Searching crystals of space group Cm for a target mean nearest-neighbour distance

We screened 9 crystals of space group Cm for a mean nearest-neighbour distance of 2.488 Å, within 0.020 Å, by calculating one candidate at a time with MACE-MPA-0 in MACE 0.3.16.

The table below gives the known mean atomic mass of each candidate.

| candidate | mean atomic mass (u) |
|---|---|
| Al5Ga3As7P | 56 |
| Al3Ga3AsN5 | 36 |
| Fe2Co3Ni6Ru | 62 |
| ScGa3In2N6 | 47 |
| Mg3BeO4 | 18 |
| Lu2TiNbO7 | 55 |
| Ge2Sb2Te3S2 | 93 |
| Ta2CN | 97 |
| Cu4SiGeTe6 | 93 |

Previous results on crystals of space group Cm showed the mean atomic mass and the mean nearest-neighbour distance mostly rising together, those with a higher mean atomic mass having a larger mean nearest-neighbour distance. This guided the search.

First, 2.008 Å was obtained for ScGa3In2N6. To raise the result, we selected Ge2Sb2Te3S2, whose mean atomic mass of 93 u was higher, and obtained 2.697 Å. The value lay above the target, and the search moved to a lower mean atomic mass. The candidate Fe2Co3Ni6Ru, with a mean atomic mass of 62 u, gave 2.500 Å. This crystal was accordingly the one sought, and no further candidates were examined after three runs.